The maximum zone-centre phonon frequency without LO shift of BN (wurtzite) depends on the biaxial strain in the (0001) plane. We look for the biaxial strain in the (0001) plane that gives 1135.5 cm⁻¹, within 2.0 cm⁻¹. For this we run PBE calculations in GPAW 26.7.0. The calculations can be done only at -2.25, -1.5, -0.75 and 0 %.

The first run is at 0 %. It gives 1111.9 cm⁻¹.

The first run used the setting at one end of the range, and its result was too low. Only settings on one side of it are left. The next run uses -0.75 %. It gives 1121.5 cm⁻¹.

A straight line through the last two runs reaches the target at about -1.84 %. The nearest available setting is -1.5 %. It gives 1131.4 cm⁻¹.

The step went in the right direction. It was not large enough. At -2.25 % we get 1141.7 cm⁻¹.

The settings -2.25 % and -1.5 % sit next to each other, and 1135.5 cm⁻¹ lies between their results. The tolerance is not met by either. The nearest result is 1131.4 cm⁻¹, from -1.5 %. A straight line through both results crosses 1135.5 cm⁻¹ at about -1.80 %.

All runs just described are gathered in the table below. Read it from top to bottom to follow the order of the work.

| strain (%) | max. phonon at Γ, no LO shift (cm⁻¹) |
|---|---|
| 0 | 1111.9 |
| -0.75 | 1121.5 |
| -1.5 | 1131.4 |
| -2.25 | 1141.7 |